At which biaxial strain in the (0001) plane does the mean nearest-neighbour distance of AlInO3 (R3c) reach 1.948 Å, within 0.001 Å? I answer this with SevenNet-l3i5 calculations in SevenNet. Available settings: 0, +0.5, +1 and +1.5 %. Calculations at other settings are not possible.

Starting at +0.5 %, I get 1.954 Å. The value so far is too high. Since stretching a crystal usually moves its atoms apart, I moved to 0 %, which gives 1.948 Å. This result lies within the tolerance of the target, and I stop after two runs.